At which share of Si replaced by Ge does RuSi (P2_13) reach a density of 8.4 g/cm³, within 0.1 g/cm³? MACE-MPA-0 calculations in MACE answer this. The available settings are 0, 25, 50, 87.5 and 100 %, and no others.

The first run, at 50 %, gives 9.0 g/cm³.

Too high, and one run shows no direction, so a second run follows at 87.5 %: 9.7 g/cm³.

A straight line through the last two runs reaches the target near 18 %. The nearest available setting, 25 %, gives 8.6 g/cm³.

Right direction, not far enough, so 0 % is next: 8.1 g/cm³.

The search ends without a match. The results for 0 % and 25 % enclose 8.4 g/cm³, yet both miss the tolerance, 25 % being closer with 8.6 g/cm³. A straight line gives about 15 %.